**A target change in volume per atom among point defects in crystals that contain titanium**

Which of 12 point defects in crystals that contain titanium has a change in volume per atom of -2.4 %, within 0.1 %? We calculate the change in volume per atom for one candidate at a time with PBEsol in the unnamed code.

The table below lists the distance to the site's neighbours of each candidate from earlier calculations.

```
candidate,crystal structure,defect,mean distance to neighbours (Å)
Ti3PtSi4,Pm,"W-doped, cell of 32 atoms",2.5870
ZrTiN2,C2,"Fe-doped, cell of 32 atoms",2.2088
TiSi2,Cmcm,"Ta-doped, cell of 30 atoms",2.6751
Hf2TiN3,P2_1/m,25% Zr,2.2586
Ti,hcp,"Cd-doped, cell of 36 atoms",2.8974
TiO2,P4_2/mnm,"Cr-doped, cell of 24 atoms",1.9109
TiN,rock salt,"Gd-doped, cell of 32 atoms",2.2399
Hf3TiN4,C2/m,"O-doped, cell of 48 atoms",2.2935
TiAlMo2C2,P6_3/mmc,25% V,2.0128
Ti3Al,P6_3/mmc,"Sc-doped, cell of 24 atoms",2.8907
SrTiO3,cubic perovskite,"P-doped, cell of 40 atoms",1.7588
TiB2,P6/mmm,"Zr-doped, cell of 54 atoms",2.4107
```

Earlier results for point defects in crystals that contain titanium show that those with a larger distance to the site's neighbours mostly have a larger change in volume per atom. This guides the choice of the next candidate. For Gd-doped TiN, the first candidate, the calculation gives 3.5 %. The result exceeds the target. We pick a crystal with a smaller distance to the site's neighbours, Cr-doped TiO2 at 1.9109 Å, and obtain -1.2 %. A straight line through the last two results puts the target at a distance to the site's neighbours of about 1.8269 Å. Of those left, P-doped SrTiO3 comes nearest (1.7588 Å), and it gives -2.4 %. With this result the target of -2.4 % is met, and the search among the crystals is complete.